# Screening crystals that contain titanium for a target value of the formation energy

Among 12 crystals that contain titanium, one is sought whose formation energy equals -0.53 eV/atom within 0.08 eV/atom. The candidates are calculated one after the other with PBE in CP2K. Earlier calculations provide the volume per atom for every candidate, as shown below.

```
candidate             volume per atom (Å³)
TiAl (CsCl type)                     16.19
TiTaN2 (P-6)                         10.97
LaTiBi2O6 (P3m1)                     15.00
Ti2GePbO6 (I4mm)                     14.03
Hf2TiSnPb4O12 (Imm2)                 14.09
Ti2SiGe3 (C222_1)                    15.77
ZrHfTi2O8 (Imm2)                     11.70
Ti2SiGe (P4/mmm)                     15.32
Ti2MoSi5Ge (Cm)                      14.38
TiWO4 (Pnc2)                         10.94
TiVSi2 (Pmmm)                        13.76
TiSn2O6 (C222)                       22.41
```

The choice is guided by earlier results for crystals that contain titanium: where the volume per atom is larger, the formation energy is mostly higher as well.

1. The search begins with Ti2GePbO6. Its formation energy is calculated to be -2.28 eV/atom.
2. As the value falls short of the target, the next candidate should have a larger volume per atom. This is TiAl, at 16.19 Å³, which gives -0.28 eV/atom.
3. The last two results, joined by a straight line, point to a volume per atom of about 15.92 Å³. The nearest candidate left is Ti2SiGe3 (15.77 Å³), which gives -0.42 eV/atom.
4. The result lies above the target. The next choice is therefore Ti2SiGe, whose volume per atom of 15.32 Å³ is smaller. Its result is -0.48 eV/atom.

The search is thus complete: this crystal meets the requirement within the tolerance.